### Matching a required electron affinity within films that contain boron

The electron affinity of 12 films that contain boron is calculated one candidate at a time, with PBEsol in Quantum ESPRESSO, until one reaches 4.1 eV within 0.1 eV. Geometries come from a prior relaxation with PBE. The table gives the band gap of every candidate from earlier calculations.

```
candidate,crystal structure,film,band gap (eV)
B2PN(11-20),R3m,7.3 Å,0.15
Al2BAs3(11-20),P3m1,7.7 Å,0.81
BP(110),–,"10 Å, P at the surface",0.42
AlBN2(11-20),R3m,4.3 Å,0.82
BN(110),zinc blende,9.0 Å,2.21
AlB2AsP2(11-20),P3m1,7.0 Å,0.71
B2AsN(010),Cm,8.4 Å,0.81
B2SbP(11-20),P3m1,8.7 Å,0.35
BSb(110),zinc blende,7.5 Å,0.17
Al3B3SbN5(11-20),–,"9 Å, Sb at the surface",1.05
ScB2N3(110),C2/m,7.6 Å,2.14
AlBAs2(11-20),–,"9 Å, As at the surface",0.39
```

The choice is guided by earlier results for films that contain boron: a larger band gap usually comes with a smaller electron affinity.

1. AlB2AsP2(11-20) is calculated first and gives 4.7 eV.
2. The value lies above the target, so Al3B3SbN5(11-20) is chosen for its larger band gap, 1.05 eV. It yields 3.7 eV.
3. Following a linear estimate, the target should lie at a band gap of about 0.91 eV. No remaining crystal is closer to this than AlBN2(11-20), at 0.82 eV. Its result is 4.0 eV.

That is close enough to the target, and this crystal is the one looked for.